The question addressed is at which biaxial strain in the (001) plane the strain normal to the plane of CoAuSe4 (P2_1/c) comes to −1.3 %, within 0.1 %. It is answered with PET-MAD-S 1.6 calculations in UPET. Runs are possible only at the following settings: -2, -1, +1 and +2 %.

A value of 1.6 % results from the initial run at −2 %. The value obtained so far is too high. Since a crystal that is stretched in a plane usually gets thinner across it, +1 % was run next, and −0.7 % was obtained.

By linear estimate, the target should be reached at about +1.8 %. The next run is therefore made at +2 %, which gives −1.3 %. With this, −1.3 % is reached within the tolerance, and no further setting is tried.